## ZnCd3S4 (P-43m): pressure for a specified density

Task: find the pressure at which the density of ZnCd3S4 (P-43m) reaches 4.99 g/cm³, within 0.02 g/cm³. Calculations with PET-MAD-S 1.6 in UPET answer this. The available settings are limited to 0, 1.5, 3, 4.5 and 6 GPa. No other values can be run.

Starting at 0 GPa gives 4.64 g/cm³. The current value is too low, and pressure raises the density. The search therefore moves to 3 GPa. The result there is 4.84 g/cm³. Not far enough yet. A run further on, at 4.5 GPa, gives 4.93 g/cm³. A straight line through the last two runs reaches the target near 5.5 GPa. The nearest available setting, 6 GPa, gives 5.02 g/cm³. Look at 4.5 GPa and 6 GPa. No other setting lies between them. The target of 4.99 g/cm³ falls between their results. But both results miss the tolerance. So the search ends with 6 GPa as the closest, at 5.02 g/cm³. Drawing a straight line between the two results gives about 5.5 GPa.